Search over biaxial strain in the (001) plane for a target strain normal to the plane in ZrSi2Ge3N8 (C2)

At what biaxial strain in the (001) plane does the strain normal to the plane of ZrSi2Ge3N8 (C2) come to -1.6 %, within 0.2 %? To answer this, we ran calculations with PET-OMAD-S in UPET 0.3.1 at a sequence of settings. The calculations could only be carried out at -3, -1.5, +1.5 and +3 %, so the answer has to be read from these settings.

A first run at +1.5 % yielded -0.8 %.

Since a crystal that is stretched in a plane usually gets thinner across it, and the value found so far was too high, the search shifted to +3 %, where the result was -1.7 %.

Since this is within the tolerance, the search was complete.

An interpolation between the runs puts the setting for exactly -1.6 % at roughly +2.83 %.